This search looked among 11 films that contain nickel for one with a maximum atomic spin moment of 2.775 μB, within 0.090 μB. Candidates were calculated one after another using LDA in FLEUR MaX-R8.1. Before these calculations, all structures were relaxed with PBEsol. Values of the density of states near the Fermi level were available from earlier calculations for all candidates. They are collected in the table below.

| candidate | crystal structure | film | DOS within 0.2 eV of the Fermi level (states/eV per atom) |
|---|---|---|---|
| CoNi3(0001) | P6_3/mmc | 6.0 Å | 1.57 |
| MnAlNi2(110) | – | 8 Å, Mn at the surface | 0.65 |
| Ni2CuPt(110) | – | 8 Å, Cu at the surface | 1.59 |
| Ni4AuPt(110) | – | 8 Å, Au at the surface | 1.69 |
| NiPt2(0001) | CdI2 type | 12.9 Å | 1.68 |
| Fe3CoNi(001) | – | 13 Å, Co at the surface | 1.33 |
| Fe3Ni5Pt2(101) | – | 10 Å, Pt at the surface | 0.94 |
| FeNi(110) | P4/mmm | 5.2 Å | 1.09 |
| Mn2Fe3Ni5(101) | – | 10 Å, Mn at the surface | 1.05 |
| Al5Fe2Ni7(110) | – | 14 Å, Fe at the surface | 0.71 |
| CoNiPt(0001) | – | 12 Å, Pt at the surface | 1.16 |

Earlier results for films that contain nickel showed that those with a higher density of states near the Fermi level mostly had a smaller maximum atomic spin moment. This guided the choice of candidates. The first candidate was Ni2CuPt(110), with a maximum atomic spin moment of 0.646 μB. The result was below the target, and the next candidate was chosen with a lower density of states near the Fermi level. This was MnAlNi2(110) (0.65 states/eV per atom), which gave 3.415 μB. A straight line through the last two results put the target at a density of states near the Fermi level of about 0.87 states/eV per atom. Of the crystals left, Fe3Ni5Pt2(101) came nearest (0.94 states/eV per atom), and it gave 2.615 μB. Since the value was too low, Al5Fe2Ni7(110) was calculated next, as its density of states near the Fermi level of 0.71 states/eV per atom was lower. The result was 2.857 μB. With this, the crystal matching 2.775 μB had been found, after four runs.